Picking a crystal by electron affinity from among films that contain oxygen

Let's find a crystal among 10 films that contain oxygen whose electron affinity is 2.58 eV, within 0.10 eV. We run SIESTA 5.4.2 with PBEsol on one candidate at a time.

Here is the mean nearest-neighbour distance for each candidate, known from earlier calculations:

```
candidate        crystal structure                    film  mean nearest-neighbour distance (Å)
ZrO2(100)                 P4_2/nmc                   3.6 Å                                1.988
Lu2O3(0001)                  P-3m1                  16.9 Å                                2.219
LaNbO4(001)                 I4_1/a                  14.7 Å                                1.964
BaLaHfBiO6(001)                  –  9 Å, Bi at the surface                                2.165
SnSiO4(010)                      –   9 Å, O at the surface                                1.801
Zr2Hf3O10(100)                   –  9 Å, Zr at the surface                                2.060
SnO2(001)                   rutile                   6.4 Å                                2.017
CsReO4(001)               I4_1/amd                   7.3 Å                                1.949
TaAgO3(11-20)                 R-3c                   5.5 Å                                1.955
ZnO(10-10)                wurtzite                  14.2 Å                                1.931
```

Among films that contain oxygen, earlier results show that a larger mean nearest-neighbour distance mostly comes with a smaller electron affinity. This guides which candidate we try next.

We start with LaNbO4(001), and its electron affinity comes out as 2.95 eV. Too high. ZrO2(100), whose mean nearest-neighbour distance is 1.988 Å, is larger in mean nearest-neighbour distance and gives 2.52 eV. That matches the target of 2.58 eV, and we can stop after two runs.